We want a crystal with a volume per atom of 14.16 Å³, to within 0.80 Å³, from a list of 8 crystals of three elements. The calculations, with PBE in VASP 6.6.1, go one candidate at a time.

Each candidate comes with a known mean atomic mass, as listed here.

```
candidate                   mean atomic mass (u)
Ge2Te3O (R-3m)                             90.68
NaSnCl3 (cubic perovskite)                 49.61
NaMoH4 (P6/mmm)                            20.50
BeSn2S3 (Amm2)                             57.10
LiTmH4 (Cmmm)                              29.98
Cd3TeSe2 (P6/mmm)                         103.80
BBiTe3 (P4/mmm)                           120.52
GaIn3P4 (Cmmm)                             67.26
```

In earlier results for crystals of three elements, the mean atomic mass and the volume per atom have mostly risen together, so that a higher mean atomic mass meant a larger volume per atom. The search follows this trend.

The first candidate is NaSnCl3, whose volume per atom comes out at 34.40 Å³.

Too high, so we move to a lower mean atomic mass. The choice is NaMoH4, whose mean atomic mass is 20.50 u, and its result is 8.37 Å³.

A linear estimate from the two latest results suggests a mean atomic mass of roughly 26.98 u. Among those not yet tried, LiTmH4 is nearest, with 29.98 u. Its result is 10.76 Å³.

After three runs, the search comes up empty. The results point to a mean atomic mass somewhere between 29.98 u and 49.61 u for the wanted crystal, but no remaining candidate has one there. The nearest was LiTmH4, at 10.76 Å³.